Using WC in GPAW, the biaxial strain in the (110) plane is varied until the density of Ge3Pb (P-4m2) lies within 0.01 g/cm³ of 6.57 g/cm³. Runs are possible at -1, -0.5, 0, +0.5 and +1 % only, so the answer has to be one of these settings.

With the setting at -1 %, the first result is 6.60 g/cm³. The value so far is too high. Since stretching a crystal usually lowers its density, the next setting is 0 %, which gives 6.53 g/cm³. Linear estimation from the last two runs gives about -0.57 %. At -0.5 %, the closest setting available, the result is 6.57 g/cm³. This is within the tolerance, and the search ends after three runs.

In the table below, the runs described so far are listed in the order in which they were carried out.

| strain (%) | density (g/cm³) |
|---|---|
| -1 | 6.60 |
| 0 | 6.53 |
| -0.5 | 6.57 |